This search covers 11 crystals that contain indium. It looks for a formation energy of -0.3146 eV/atom, within 0.0500 eV/atom. Each run is a SevenNet-l3i5 calculation in SevenNet for a single candidate.

Known values of the mean nearest-neighbour distance from earlier calculations are listed for all candidates.

```
candidate    structure  mean nearest-neighbour distance (Å)
Li7InO4           Pmmm                                1.921
Na5In3O4          Pmm2                                2.266
InPt5Si         P4/mmm                                2.573
Sc3InN4           C2/c                                2.252
AlGa2In2As5         Cm                                2.524
Hf3InN4          Pm-3m                                2.293
Al2GaInN4          I-4                                1.948
YSc2In2N5         Cmmm                                2.295
AlIn5Sb2As4       C222                                2.647
InCoAu2Sn         P3m1                                2.746
Sc2Al2InN5        C2/m                                2.100
```

Earlier results for crystals that contain indium show a trend. Those with a larger mean nearest-neighbour distance mostly have a higher formation energy. This guides the choice of candidates.

1. The first calculation is for InCoAu2Sn. The result is 0.1415 eV/atom.
2. Since the value is too high, AlGa2In2As5 follows. Its mean nearest-neighbour distance of 2.524 Å is smaller. The calculation gives -0.3291 eV/atom.

The tolerance is met. This crystal is the result of the search.